# Band gap of ZnGa2O4 (spinel) as a function of strain along [111] under uniaxial stress

Target: band gap of ZnGa2O4 (spinel) equal to 2.359 eV ± 0.009 eV, varying the strain along [111] under uniaxial stress. Method: PBEsol, run in VASP. The set of permitted settings is restricted to 0, +1, +2 and +3 %.

Run 1: at 0 %, result 2.484 eV. An extreme setting was used first and gave a value above the target. The search is thus confined to the settings on the opposite side, of which +2 % is taken next. It yields 2.362 eV. The result lies within the tolerance, so the search ends here.